The goal is the strain along [110] under uniaxial stress at which GaAlSb2 (P-4m2) has a maximum zone-centre phonon frequency without LO shift of 312.4 cm⁻¹, to within 0.5 cm⁻¹. Each run uses PET-OMat-S in UPET 0.3.1. Calculations can be done for 0, +1, +2 and +3 % and for no other setting.

We start at 0 % and get 319.0 cm⁻¹.

The result is too high, and the first run sat at the edge of the range. So only one direction is left. Running +2 % gives 312.7 cm⁻¹. The target is 312.4 cm⁻¹, and this result lies within the tolerance. We stop here.